## Setting the mean nearest-neighbour distance of Li6AlIn5 (P3m1) by varying the pressure

At which pressure does the mean nearest-neighbour distance of Li6AlIn5 (P3m1) reach 2.759 Å, within 0.008 Å? Runs with PET-OMAD-S in UPET answer this. Only the settings 0, 2.5, 5 and 10 GPa are available for calculation, and no values in between can be run.

First, 0 GPa: the run gives 2.856 Å. It is known that pressure usually brings the atoms closer together. Because the current value is too high, the next run used 5 GPa and obtained 2.759 Å. That result is within the tolerance, and the search stops after two runs.